**Locating the biaxial strain in the (100) plane that yields a desired density for Ag3Pd3Sn2 (Pmm2)**

For Ag3Pd3Sn2 (Pmm2), we vary the biaxial strain in the (100) plane until the density matches 11.09 g/cm³ to within 0.01 g/cm³, calculated with PBEsol in VASP. Runs can be carried out only at -2.4, -1.6, -0.8 and 0 %, with no intermediate settings.

The first run, at 0 %, gives 10.91 g/cm³. -0.8 % is chosen next because the value is too low and stretching a crystal usually lowers its density. This run gives 11.00 g/cm³. A straight line through the last two runs reaches the target at about -1.60 %. The nearest available setting, -1.6 %, gives 11.09 g/cm³. No further adjustment is required, as this result meets the tolerance.